Finding one of the sheets that contain tellurium with the wanted band gap

We have been working through 10 sheets that contain tellurium to find one with a band gap of 0.917 eV, within 0.050 eV, by calculating the band gap of each candidate in turn with r2SCAN+D4 in the unnamed code. Previous calculations provide the mean nearest-neighbour distance for all candidates, which are summarised in the table that follows.

```
candidate                            form  mean nearest-neighbour distance (Å)
In6TeSe3S2                   single layer                                2.615
GaInTe2        parallel, Te over a hollow                                2.685
Bi5SbTe9                     single layer                                3.072
Al5InTeSe3S2                 single layer                                2.421
In2TeSe                          3 layers                                2.743
Al4In2TeSe3S2                single layer                                2.426
In6Te2Se3S                       2 layers                                2.644
Bi5SbTe3Se6                  single layer                                2.901
Ga4TeSeS2                    single layer                                2.392
In4TeSeS2                    single layer                                2.584
```

Earlier results for sheets that contain tellurium show that those with a larger mean nearest-neighbour distance mostly have a smaller band gap, and this was used to guide the choice of candidates. We began with In6Te2Se3S and obtained a band gap of 1.438 eV. Since the value lay above the target, the next candidate was Bi5SbTe3Se6, which has a larger mean nearest-neighbour distance of 2.901 Å, and its calculation returned 0.926 eV. This is the crystal that was sought, so the search ended here after two runs.